At which biaxial strain in the (0001) plane does the volume per atom of Cu3Ge (P-6m2) come to 13.37 Å³, within 0.02 Å³? Calculations with PET-OMat-S in UPET are used to answer this. Calculations are available only at the following settings: -1.5, -0.75, 0, +0.75 and +1.5 %.

The first run, at +0.75 %, gives 13.48 Å³. It is known that stretching a crystal usually gives it more volume. As the value was too high, the search moved to 0 %, and the result was 13.36 Å³. The result agrees with the target of 13.37 Å³ within the tolerance, so no further runs were made. An interpolation between runs places exactly 13.37 Å³ at about +0.062 %.